The aim here is to find the strain along [11-20] under uniaxial stress at which Ta2Co9W (R3m) attains a density of 12.621 g/cm³, to within 0.007 g/cm³. The density is computed with PET-OMat-S in UPET 0.3.1. It should be kept in mind that the calculations were restricted to -0.75, 0, +0.75 and +1.5 %.

The first run, at 0 %, gives 12.575 g/cm³. The current value is too low, and the physics offers a clear guide here: stretching a crystal usually lowers its density. Following this, the search turns to -0.75 %, where the value is 12.621 g/cm³. This meets the target of 12.621 g/cm³ within the tolerance, which concludes the search after two runs.